### Finding a crystal with a given surface energy among films that contain tantalum

Which of 12 films that contain tantalum has a surface energy of 2.514 J/m², within 0.100 J/m²? To answer this, the surface energy of one candidate after another is calculated with PBEsol in Quantum ESPRESSO. The mean nearest-neighbour distance of each candidate is already known from earlier calculations and is listed in the table below.

| candidate | crystal structure | film | mean nearest-neighbour distance (Å) |
|---|---|---|---|
| Ta2O5(010) | Pmmn | 19.5 Å | 1.9313 |
| Ta2W3(010) | Fmmm | 9.1 Å | 2.7191 |
| TaWSi4(010) | Cmmm | 4.0 Å | 2.5005 |
| YTaBe2Si2(11-20) | P-3m1 | 7.4 Å | 2.3490 |
| TaC(11-20) | WC type | 9.1 Å | 2.1583 |
| Ta2NbC3(10-10) | P-3m1 | 10.9 Å | 2.1134 |
| TiTaO4(110) | I4_1md | 7.1 Å | 1.9011 |
| TaCrO4(010) | Cmmm | 13.1 Å | 1.9400 |
| TiTaRu2(100) | Pmma | 8.8 Å | 2.5913 |
| TaMoN2(10-10) | P-3m1 | 5.0 Å | 2.1055 |
| ScTaO4(001) | C2/m | 19.5 Å | 1.9322 |
| LiTaO3(100) | Cmcm | 13.2 Å | 1.8928 |

The search is guided by a trend seen in earlier results for films that contain tantalum, where a larger mean nearest-neighbour distance mostly comes with a higher surface energy. We begin with ScTaO4(001), for which the calculation gives 0.714 J/m². Since the last result is too low, YTaBe2Si2(11-20) is chosen next for its larger mean nearest-neighbour distance of 2.3490 Å. The calculation gives 1.798 J/m². A straight line through the last two results puts the target at a mean nearest-neighbour distance of about 2.6243 Å. Of the crystals left, TiTaRu2(100) comes nearest (2.5913 Å), and it gives 2.460 J/m². This crystal meets the requirement, and the search is complete after three runs.